Selection of a crystal with a chosen band gap from crystals that contain oxygen

Candidates from a set of 10 crystals that contain oxygen are calculated in turn, with DD-PBE0 in VASP, until one has a band gap within 0.20 eV of 5.09 eV. All structures had been relaxed with PBEsol before these calculations. The mean atomic mass of each candidate is already known and is listed below.

```
candidate  structure  mean atomic mass (u)
Ba2TiPbO6      Fm-3m                  62.6
SiO2          P3_221                  20.0
Ba2ZrTiO6      Fm-3m                  51.0
Si3GeO8         Cmmm                  23.7
NiO             R-3m                  37.3
LiNbO3           R3c                  29.6
Ba2BiPO6       Fm-3m                  61.1
ZrSi3O8         Cmmm                  25.3
Si3SnO8         Cmmm                  27.6
KLiNb2O6          R3                  32.8
```

Previous results for crystals that contain oxygen relate the two properties. Those with a higher mean atomic mass mostly have a smaller band gap, and this directs the choice. For the first candidate, Si3SnO8, the calculated band gap is 6.28 eV. Since the value is too high, the search moves to a higher mean atomic mass. NiO, with 37.3 u, gives 1.65 eV. A straight line through the two most recent points reaches the target at a mean atomic mass of roughly 30.1 u. The nearest candidate left is LiNbO3, at 29.6 u, and its result is 5.09 eV. The target was 5.09 eV. This crystal meets it within the tolerance, so the search stops here.